Using VASP 6.6.1 and PBEsol, we look for the strain along [001] under uniaxial stress at which the calculated volume per atom of NiRuSi2 (P2_1) equals 11.930 Å³, allowing a deviation of 0.007 Å³. You are limited to the settings -1.6, -0.8, 0, +0.8 and +1.6 %, and no runs can be made at values in between.

A first run at 0 % gives a value of 11.960 Å³.

Since the value is too high and stretching a crystal usually gives it more volume, there is no need to test settings on the other side. The next run, at -0.8 %, produces 11.926 Å³. This meets the target of 11.930 Å³ within the tolerance, and the search is complete.